We ask at which share of Ta replaced by Nb the lattice parameter a of TiTaC2 (P2/m) reaches 5.3562 Å, within 0.0007 Å. We answer this with PET-OMAD-S calculations in UPET. Calculations are available only at 0, 33.3, 66.7 and 100 %.

We start at 100 %. This gives 5.3613 Å. The opening run, at an extreme setting, returns too high a value. This leaves settings on one side only. With 33.3 %, the result is 5.3524 Å. A straight line through the last two runs reaches the target near 62 %. The nearest available setting is 66.7 %. It gives 5.3559 Å. It matches 5.3562 Å within the tolerance. The search ends after three runs.

The runs described above are collected below in the order performed.

| share replaced (%) | a (Å) |
|---|---|
| 100 | 5.3613 |
| 33.3 | 5.3524 |
| 66.7 | 5.3559 |